## Tuning the effective hole mass of AlBN2 (P3m1) through the biaxial strain in the (0001) plane

The question addressed by these r2SCAN calculations in the unnamed plane-wave code is at which biaxial strain in the (0001) plane the effective hole mass of AlBN2 (P3m1) equals 0.98 mₑ, within a tolerance of 0.01 mₑ. Runs can be performed at -3, -1.5, 0, +1.5 and +3 %, and at no settings in between.

The search begins at 0 %, with a result of 0.89 mₑ. As the result is too low and the direction of change is not yet known, we try +1.5 % next and obtain 0.82 mₑ. A linear estimate from the last two results places the target near -1.9 %, so the next run is at -1.5 %, the closest available setting. It yields 0.98 mₑ. This is within the tolerance of the target, so the search ends here.

The table below lists all runs described above, in the order in which they were made.

```
strain (%),hole mass (mₑ)
0,0.89
1.5,0.82
-1.5,0.98
```